To find the number of layers at which MoSe2 (P6_3/mmc) has an ionisation energy of 5.287 eV (within 0.020 eV), I ran a series of PBE+D2 calculations in Quantum ESPRESSO. The geometries used here come from an earlier relaxation with PBE+D3(BJ). Please keep in mind that only 1, 2, 3 and 4 layers can be computed. Intermediate settings are not accessible.

At 2 layers, the calculation gives 5.047 eV. The value is below the target. Since one point does not indicate the direction, I tried 1 layer next, which gave 5.277 eV. This agrees with 5.287 eV within the tolerance, so no further runs are needed.